**Reaching a target mean nearest-neighbour distance in Sr3Hf2O7 (I4/mmm) by adjusting the biaxial strain in the (001) plane**

This section asks what biaxial strain in the (001) plane brings the mean nearest-neighbour distance of Sr3Hf2O7 (I4/mmm) to 2.1956 Å. A tolerance of 0.0010 Å applies, and the calculations use PBE in the unnamed code. Calculations are available only at -1.6, -0.8, 0, +0.8 and +1.6 %.

At 0 %, the first calculation gives 2.2025 Å. So far the value is too high. The relevant fact is that stretching a crystal usually moves its atoms apart. Accordingly, −1.6 % is tried next. Its result is 2.1888 Å.

A linear estimate from the last two results points to about −0.81 %. The closest setting that can be used is −0.8 %. It yields 2.1958 Å. With this value the target is reached within the tolerance. The search is complete.